For Ir5Ru3 (Amm2), we want a density of 19.0 g/cm³ (within 0.1 g/cm³) and ask which biaxial strain in the (001) plane gives it. Calculations with r2SCAN in VASP were used to find out. The calculations could be done at -1.2, 0, +1.2 and +2.4 % only.

At 0 %, the result is 18.7 g/cm³. So far the value is too low. We know that stretching a crystal usually lowers its density, so the next step was -1.2 %, which gave 19.0 g/cm³. This meets the target: at -1.2 %, the value is 19.0 g/cm³, which is close enough to 19.0 g/cm³. We needed two runs in total.